## The biaxial strain in the (10-10) plane that gives AlN (wurtzite) a chosen mean nearest-neighbour distance

At what biaxial strain in the (10-10) plane does the mean nearest-neighbour distance of AlN (wurtzite) come to 1.893 Å, within a tolerance of 0.002 Å? Calculations with PBEsol in Quantum ESPRESSO 7.5 are used to find out. For this question the available runs cover -3.6, -2.4, -1.2 and 0 % only.

The search begins at -2.4 %, where the result is 1.872 Å. So far the result is too low. It is known that stretching a crystal usually moves its atoms apart, so 0 % is the natural next step, and it gives 1.893 Å. With this the result falls inside the tolerance, so no further runs are needed.